The biaxial strain in the (0001) plane at which the in-plane stress of AlGa3Cu4O8 (P-3m1) reaches -7.94 GPa, within 0.70 GPa, is determined from calculations with PET-OMAD-S in UPET. The set of settings for which runs are possible is limited to -2.4, -1.2, +1.2 and +2.4 %.

The search is started at +1.2 %, which yields 3.36 GPa. It is known that more stretching needs more tensile stress. With the value so far too high, -2.4 % was therefore calculated next, giving -7.79 GPa. The result therefore agrees with the target of -7.94 GPa within the tolerance, so no further runs were made. In total, two runs were required.